Target: a density of 5.24 g/cm³, within 0.10 g/cm³. Candidates: 10 crystals that contain sulfur. Method: PET-MAD-S 1.6 in UPET, one candidate at a time. For all candidates, the mean atomic mass is known in advance:

\begin{tabular}{lr}
\hline
candidate & mean atomic mass (u) \\
\hline
Li2Pd3SN8 (R-3m) & 34 \\
Cu2S (F-43m) & 53 \\
Hf3S4 (C2/m) & 95 \\
Hg3SeS2 (P3m1) & 124 \\
Ag2HgGeS4 (I-4) & 77 \\
V2SeS (C2/m) & 53 \\
Ge3Se2S (P-3m1) & 68 \\
AuSbS2 (C2/m) & 96 \\
KCu3S2 (C2/m) & 49 \\
Pb4Se3S (Pmmm) & 137 \\
\hline
\end{tabular}

In earlier results for crystals that contain sulfur, the mean atomic mass and the density mostly rise together. A higher mean atomic mass points to a higher density. This guides the search.

1. Candidate 1 is Pb4Se3S, with a result of 7.89 g/cm³.
2. This is too high. So a crystal with a lower mean atomic mass is next: Ge3Se2S, with 68 u. It gives 5.23 g/cm³.

The search is complete. This is the crystal it was looking for.